## Progress on matching a set density among crystals that contain titanium

Using revTPSS in VASP, we searched among 12 crystals that contain titanium for one whose density is 2.547 g/cm³, allowing a deviation of 0.200 g/cm³, and calculated the candidates one by one. Below, each candidate appears with its mean atomic mass, which was available from the outset.

\begin{tabular}{lrr}
\hline
candidate & structure & mean atomic mass (u) \\
\hline
TiNbWN3 & P3m1 & 61.1 \\
Ti2VSi4Ge2 & C222 & 44.9 \\
Ti3In & Cu3Au type & 64.6 \\
TiO2 & Pnma & 26.6 \\
Hf3TiO8 & P-43m & 59.3 \\
TiOs & CsCl type & 119.0 \\
TiNbMoN3 & P3m1 & 46.5 \\
ZrTiCN & P4/mmm & 41.3 \\
TiO2 & P4\_2/mnm & 26.6 \\
Ba2TiTaO6 & Fm-3m & 59.9 \\
HfTiC2 & P4/mmm & 62.6 \\
KHf2TiO6 & Amm2 & 54.0 \\
\hline
\end{tabular}

Since earlier work on crystals that contain titanium found that a higher mean atomic mass usually accompanies a higher density, the candidates were chosen with this in mind.

1. A first calculation, for Ti3In, yielded a density of 6.178 g/cm³.
2. That was higher than wanted, so the search continued with TiO2 (Pnma), which has a lower mean atomic mass at 26.6 u. Its result was 2.588 g/cm³.

With this result the sought crystal had been found, and no further candidates were examined.